The minimum direct gap of Si2Ge3Sn (Imm2) is to reach 0.38 eV, within 0.01 eV, by choice of the biaxial strain in the (001) plane. Runs use PBE in VASP 6.6.1. No settings other than -2.4, -1.2, 0 and +1.2 % are available for runs.

The first run, at 0 %, gives 0.25 eV. This is too low, and one run does not show which way to go. A second run at -2.4 % gives 0.38 eV. That is close enough to the target, so the search stops here.